## The ionisation energy of films with (001) faces and the search for a wanted value

The task is to find one of 12 films with (001) faces whose ionisation energy is 4.958 eV, within 0.100 eV. The ionisation energy is obtained from calculations with LDA in Quantum ESPRESSO, made for a single candidate at a time. The geometries on which these values rest were obtained earlier by relaxation with r2SCAN. The band gap of each candidate is already known from earlier calculations and is listed in the following table.

```
candidate      crystal structure    film  band gap (eV)
ZrGeO4(001)               I4_1/a  10.5 Å            3.8
SiGeO4(001)              P-42_1m  16.8 Å            1.0
PbTe(001)              rock salt  19.3 Å            0.9
NaReO4(001)               I4_1/a  11.5 Å            3.5
NaSbO2(001)                 C2/c  10.9 Å            1.7
BaGeO3(001)           P2_12_12_1  19.3 Å            3.3
CaSO4(001)                  Cmcm  14.0 Å            5.5
Al2Ge2O7(001)               C2/c   4.6 Å            3.3
LiScO2(001)             P4_12_12   9.9 Å            3.4
CaI2(001)                   Pnnm  13.7 Å            3.5
TaNO(001)                 P2_1/c  10.3 Å            1.8
SnO2(001)                  Fd-3m   8.9 Å            1.1
```

Among films with (001) faces, a larger band gap has mostly gone together with a higher ionisation energy in earlier results. The search makes use of this tendency.

1. The first candidate is SiGeO4(001), whose ionisation energy comes out as 6.618 eV.
2. Since the result exceeds the target, we turn to a smaller band gap and take PbTe(001), with 0.9 eV, which gives 4.926 eV.

With this value inside the tolerance, the crystal in question has been found.